Which of 9 crystals that contain boron has a net spin moment per atom of 0.245 μB, to within 0.020 μB? The net spin moment per atom is obtained candidate by candidate from WC calculations in GPAW 26.7.0. The geometries used here come from an earlier relaxation with PBEsol.

Values of density of states near the Fermi level for the candidates, obtained in earlier calculations, are collected in the table below.

| candidate | DOS within 0.2 eV of the Fermi level (states/eV per atom) |
|---|---|
| FeNiB (Ima2) | 0.79 |
| Mn4FeNiB4 (C2/m) | 0.92 |
| CoNi3B2 (Fmm2) | 0.72 |
| AlGaFe4B4 (Cmmm) | 0.49 |
| FeNiB2 (Amm2) | 0.45 |
| FeCoB2 (Pmc2_1) | 0.58 |
| Co4BC (I422) | 1.10 |
| FeB (Pnma) | 0.79 |
| Mn4AlGaB4 (Cmmm) | 0.60 |

Earlier calculations on crystals that contain boron indicate that density of states near the Fermi level and net spin moment per atom mostly rise together: a higher density of states near the Fermi level usually accompanies a larger net spin moment per atom. The candidates are chosen accordingly. For the first candidate, Mn4FeNiB4, the calculation gives 0.646 μB. Since the result is too high, FeCoB2 is chosen next for its lower density of states near the Fermi level (0.58 states/eV per atom). Its calculation yields 0.248 μB. This crystal is therefore the one sought, and the search ends.